The band gap of SnO2 (Fd-3m) depends on the shear strain between [110] and [001]. We seek the setting that gives 2.611 eV, within 0.009 eV, using calculations with r2SCAN in GPAW 26.7.0. Runs may be carried out at 0, +1.5, +3 and +4.5 %, and at no other settings.

We begin at 0 %, which yields 2.629 eV.

The first run was made at the extreme setting, and the value obtained is too high. Only settings on one side remain, so +3 % is taken next. It gives 2.533 eV.

The runs at 0 % and +3 % bracket the target. A calculation at +1.5 %, between these two, gives 2.584 eV.

No available setting meets the target of 2.611 eV. It lies between the results for the neighbouring settings 0 % and +1.5 %, but both fall outside the tolerance. The nearest result is that for 0 %, namely 2.629 eV, and linear interpolation places the target at about +0.6 %.